Objective: find the biaxial strain in its plane at which the film height of SnBiSbTe4 (single layer) reaches 11.00 Å, within 0.02 Å. Method: PBEsol calculations in VASP. Runs are available only at the following settings: -1, 0, +1 and +2 %.

Starting at 0 %, the calculation gives 11.12 Å. The value is too high, and the direction of change is not yet known. A second run at −1 % gives 11.24 Å.

By a linear estimate, the target lies at about +1.0 %. Running at the nearest available setting, +1 %, gives 11.01 Å. The target of 11.00 Å is met within tolerance, and the search stops here.